## Which of the crystals of space group R3m reaches the wanted effective hole mass

This workflow searches 10 crystals of space group R3m for one whose effective hole mass equals 0.61 mₑ to within 0.03 mₑ, calculating candidates one after another with PBE in VASP.

The following table gives the band gap of the candidates, taken from calculations made earlier.

```
candidate  band gap (eV)
LuTlSeS            1.154
Mg2AsI             0.723
CsGeI3             1.018
Mg5Te4S            1.827
Al4GaAs4P          1.246
HfPbO2F2           3.450
Ga7As2P5           0.994
HfSi4GeN8          1.461
ScZn3GaO6          1.149
Al3InAs4           0.772
```

For crystals of space group R3m, a larger band gap has mostly been found together with a larger effective hole mass in earlier results. The search uses this to decide which candidate to calculate next.

The first candidate is Mg2AsI, whose effective hole mass comes out as 0.33 mₑ. This is too low, so the next candidate should have a larger band gap. The choice is Ga7As2P5, whose band gap is 0.994 eV, and it gives 0.16 mₑ. Against the rule of thumb, the result for Ga7As2P5 lies further from the target than before, so the band gap does not account for everything. The search proceeds. With the last result too low, HfSi4GeN8 is chosen next for its larger band gap of 1.461 eV. Its calculation gives 0.63 mₑ. Since the result lies within the tolerance around the target of 0.61 mₑ, this crystal is the one sought, and the search is complete.